**Targeting a given minimum optical phonon frequency within crystals of space group P-4m2 that contain nitrogen**

The candidates are 10 crystals of space group P-4m2 that contain nitrogen, and the target is a minimum optical phonon frequency of 430 cm⁻¹, within 4 cm⁻¹. Calculations with PET-MAD-S 1.6 in UPET 0.3.1 treat them one at a time.

Earlier calculations give the volume per atom of each candidate, listed in the table below.

| candidate | volume per atom (Å³) |
|---|---|
| Ca3Zr3In2N2 | 20.262 |
| B2PN | 8.793 |
| LuSbN2F2 | 12.723 |
| GaBiN2 | 15.631 |
| ScInN2 | 15.111 |
| Ba2Hf2H3N3 | 14.950 |
| CsZrCuN2 | 19.901 |
| KLiPbN2 | 18.681 |
| Co2BrN | 13.884 |
| RbYCdN2 | 23.715 |

Earlier results for crystals of space group P-4m2 that contain nitrogen show that those with a larger volume per atom mostly have a lower minimum optical phonon frequency, and this guides the choice of candidates.

1. First, KLiPbN2 is calculated, giving a minimum optical phonon frequency of 81 cm⁻¹.
2. This is too low, so a crystal with a smaller volume per atom is next: B2PN, with 8.793 Å³. It gives 432 cm⁻¹.

This crystal is the one sought, which ends the search after two runs.